For NbMoSe2S2 (P-6m2), the share of S replaced by Bi was sought at which the density of states near the Fermi level equalled 0.493 states/eV per atom to within 0.008 states/eV per atom. All runs used r2SCAN+D3(BJ)-ATM in the unnamed code. Only the settings 0, 5.56, 12.5 and 25 % were available for runs.

The search started at 0 %, which gave 0.359 states/eV per atom. Since the first run was already at the limit of the range and gave too low a value, the remaining settings all lay in one direction. 12.5 % was selected next. Result: 0.489 states/eV per atom. The result met the target of 0.493 states/eV per atom within the tolerance, so no further runs were made.